Using PET-OMat-S in UPET, we calculate the Debye temperature of 16 crystals of space group Cm, one at a time, until we find one at 296.99 K within 20.00 K. Here are the values of volume per atom for the candidates, known from earlier calculations.

```
candidate     volume per atom (Å³)
NiPt3W                      14.660
Al5SbAs3P                   24.158
Si6SnC                      18.766
TaNb3VN5                    10.622
Be6TeSe5                    18.210
HfTaSi3Ge                   16.133
Al2InB3SbAs5                20.274
Ag4TeSe3S2                  21.310
ScAl2GaIn2N6                13.171
Li4SiGeTe6                  30.834
ZnCdCo2O4                   13.414
TaNbAl2O8                   12.151
La2Ga3In9                   26.191
W5Mo3N8                     10.242
MnCdSe2                     27.754
GaIn2As2N                   22.415
```

Earlier results show that, for crystals of space group Cm, the Debye temperature is mostly lower where the volume per atom is larger. This is the rule we use to pick candidates.

Our first calculation is for ZnCdCo2O4, with a result of 320.43 K. We are too high, which points to a crystal with a larger volume per atom. With 14.660 Å³, NiPt3W fits, and it gives 310.27 K. With that, this crystal meets the target of 296.99 K, and no further candidates need checking.